For Al2Cu (I4/mcm), the question was which share of Al replaced by Sb would bring the distance to the site's neighbours to 3.0048 Å, within 0.0010 Å. Runs with r2SCAN+SOC in the unnamed plane-wave code were made to settle it. Runs could be carried out only at 0, 3.12, 6.25 and 25 %, so the search was restricted to these settings.

A first run was made at 0 %. It gave 2.9108 Å.

With the first run at the end of the available range and its result too low, every remaining candidate lay on one side. We took 6.25 % next and obtained 3.0044 Å.

The value was within the tolerance of the target, which ended the search.